Among 12 crystals with the wurtzite structure, one with a maximum zone-centre phonon frequency without LO shift of 784 cm⁻¹ to within 20 cm⁻¹ is sought. Each candidate in turn is calculated with PET-OMAD-S in UPET.

The table below lists the volume per atom of each candidate, taken from calculations made earlier.

```
candidate  volume per atom (Å³)
InAs                      28.27
SiGe                      21.19
LiI                       31.77
WN                        11.49
MgTe                      33.34
InN                       15.53
BN                         5.87
MgO                       11.90
MgSe                      26.15
MgS                       22.54
AlSb                      29.12
CuBr                      21.80
```

The choice of candidates rests on earlier results for crystals with the wurtzite structure: in these, a larger volume per atom usually comes with a lower maximum zone-centre phonon frequency without LO shift. The calculation for the first candidate, SiGe, yields 400 cm⁻¹. The result is too low. The next candidate therefore has a smaller volume per atom: WN, at 11.49 Å³, which gives 784 cm⁻¹. The value matches 784 cm⁻¹ within the tolerance, so this is the crystal sought.